In this section I look among 12 crystals that contain fluorine for one whose elastic constant C13 is 34 GPa, to within 2 GPa. Each candidate was calculated in turn with PBE, using VASP 6.6.1.

Earlier calculations provide the volume per atom of every candidate, and I collect them here.

| candidate | structure | volume per atom (Å³) |
|---|---|---|
| SrPbF4 | R-3m | 17.385 |
| CsRbF2 | R-3m | 26.070 |
| Tl2SnF6 | P-3m1 | 18.230 |
| BaPbF4 | R-3m | 19.278 |
| LiSbF4 | R-3m | 13.509 |
| NaSbF4 | R-3m | 14.863 |
| Cs2ClF | R-3m | 35.655 |
| CsKF2 | P4/mmm | 24.893 |
| Cs2IF | R-3m | 41.859 |
| CaPbF4 | R-3m | 15.973 |
| TiTl2F6 | P-3m1 | 17.377 |
| LiTlF4 | R-3m | 12.922 |

In earlier results for crystals that contain fluorine, the volume per atom and the elastic constant C13 have mostly moved in opposite directions, a larger volume per atom going with a lower elastic constant C13. I follow this trend in picking the next candidate.

1. The first candidate is Cs2IF, with an elastic constant C13 of 9 GPa.
2. As the value is too low, I went on to CsRbF2, whose volume per atom of 26.070 Å³ is smaller. The calculation gives 17 GPa.
3. The result is below the target. Moving to a smaller volume per atom, I took TiTl2F6, at 17.377 Å³, which gives 17 GPa.
4. Too low. The next choice is therefore LiTlF4, with a smaller volume per atom of 12.922 Å³. Its result is 41 GPa.
5. A straight line through the last two results puts the target at a volume per atom of about 14.221 Å³. Of the remaining candidates, NaSbF4 comes nearest, at 14.863 Å³, and it gives 27 GPa.
6. The straight line through the previous two points meets the target at a volume per atom near 13.893 Å³. I chose LiSbF4, at 13.509 Å³, as the nearest remaining candidate and found 33 GPa.

This crystal is the one sought, and six runs were enough to find it.